Here the aim is to adjust the strain along a shortest lattice vector under uniaxial stress until the minimum direct gap of TiPt2Se4S2 (single layer) comes within 0.020 eV of 0.794 eV. Each run is a calculation with SCAN in VASP. Before these calculations were made, the structures were relaxed with r2SCAN. Only the settings -2, -1, 0, +1 and +2 % are available for the calculations.

A first calculation is made at 0 %. The result is 0.956 eV.

We are above the target, and from one result we cannot yet tell the direction. We therefore calculate at +1 % as well, with the result 1.031 eV.

A straight line through the last two results reaches the target at about −2.2 %. The nearest available setting is −2 %, which gives 0.785 eV.

This lies within the tolerance, and we stop the search at this point.